## Looking through aluminium-doped crystals that contain oxygen for a given change in volume per atom

Which of these 14 aluminium-doped crystals that contain oxygen has a change in volume per atom of 4.8 %, within 0.2 %? We find out by running PET-OMat-S in UPET 0.3.1 on one candidate at a time. From earlier calculations we already have the distance to the site's neighbours of each candidate, and we put them in a table.

```
candidate,crystal structure,defect,mean distance to neighbours (Å)
Mg3ZnSn2O8,R-3m,"Al-doped, cell of 28 atoms",1.839
Mg2ScGa3O8,Cm,"Al-doped, cell of 28 atoms",1.866
GeO2,P4_2/mnm,"Al-doped, cell of 24 atoms",1.914
La2Ti2O7,Fd-3m,"Al-doped, cell of 44 atoms",1.982
MnSi2O5,C2/c,"Al-doped, cell of 32 atoms",1.748
CO2,P3_121,"Al-doped, cell of 54 atoms",1.706
CrO2,P4_2/mnm,"Al-doped, cell of 24 atoms",1.913
PbO2,Pbcn,"Al-doped, cell of 24 atoms",1.967
MgZnSiO4,I2_12_12_1,"Al-doped, cell of 28 atoms",1.813
MnCdO2,R-3m,"Al-doped, cell of 28 atoms",2.004
YScSi2O7,C2,"Al-doped, cell of 33 atoms",1.766
Y2Si2O7,C2/m,"Al-doped, cell of 33 atoms",1.763
Mg3Zn2O5,C2/m,"Al-doped, cell of 30 atoms",1.995
Ga2CdO4,spinel,"Al-doped, cell of 28 atoms",1.964
```

If we look at earlier results for aluminium-doped crystals that contain oxygen, a larger distance to the site's neighbours mostly comes with a smaller change in volume per atom. We choose the next candidate with that in mind.

First up is Al-doped Mg3Zn2O5. It comes out at 1.1 %. The result is below the target, so we go for a smaller distance to the site's neighbours. With Al-doped Mg3ZnSn2O8, at 1.839 Å, we get -3.0 %. Here Al-doped Mg3ZnSn2O8 pulls us away from the target, contrary to what distance to the site's neighbours suggests. So distance to the site's neighbours is not all that matters, and we continue. Since we're below the target, we try Al-doped CO2, with its smaller distance to the site's neighbours of 1.706 Å. It gives 4.7 %. That matches what we want, so this crystal is our answer.